Matching a wanted ionisation energy within films that contain arsenic

The target is an ionisation energy of 4.72 eV, within 0.06 eV, and the candidates are 12 films that contain arsenic. Calculations with PBEsol in Quantum ESPRESSO are run for one candidate after another.

Previous calculations have determined the band gap of each candidate. These values are collected in the table below.

| candidate | crystal structure | film | band gap (eV) |
|---|---|---|---|
| Ga2SbAs(11-20) | R3m | 4.2 Å | 1.20 |
| Al4GaAs2P3(11-20) | R3m | 5.9 Å | 0.28 |
| Al2B3As5(11-20) | R3m | 3.6 Å | 1.48 |
| Ga5As3P2(110) | – | 10 Å, P at the surface | 0.72 |
| SrCd2As2(10-11) | P-3m1 | 3.4 Å | 0.77 |
| CaAlAs(11-20) | P3m1 | 7.9 Å | 0.33 |
| Al4SbAs2P(11-20) | R3m | 10.2 Å | 0.39 |
| Ga5As2P3(100) | C2 | 4.4 Å | 0.18 |
| Al5As2P3(11-20) | R3m | 3.9 Å | 2.03 |
| Ga4SbAs3(010) | Cm | 4.1 Å | 1.57 |
| Cd2AsCl(11-20) | P3m1 | 6.6 Å | 0.99 |
| AlGaIn3As5(11-20) | R3m | 4.2 Å | 1.57 |

In earlier results for films that contain arsenic, the ionisation energy mostly rises with the band gap, so that a larger band gap goes with a higher ionisation energy. The candidates are chosen accordingly.

The search begins with Ga5As3P2(110), which gives 5.13 eV. The last result exceeds the target, so Al4SbAs2P(11-20) is calculated next, with a smaller band gap of 0.39 eV. It gives 5.03 eV. Since the value is too high, a candidate with a smaller band gap is chosen next. This is Ga5As2P3(100), whose band gap is 0.18 eV, and its result is 4.76 eV. That meets the target of 4.72 eV within the tolerance, and the search stops after three runs.